### Which pressure brings the maximum zone-centre phonon frequency without LO shift of CdHgSeS (R3m) to a set value?

At which pressure does the maximum zone-centre phonon frequency without LO shift of CdHgSeS (R3m) reach 256.59 cm⁻¹, within 1.00 cm⁻¹? You answer this with PET-MAD-S 1.6 calculations in UPET. For this task, you pick your runs from 0, 1, 2 and 4 GPa and from nothing else.

The search begins at 0 GPa, which gives 242.45 cm⁻¹. The first value is too low, and the setting behind it already lies at the edge of the range. The remaining candidates all lie on one side, and 2 GPa comes next. It yields 256.01 cm⁻¹. With this result the search is complete.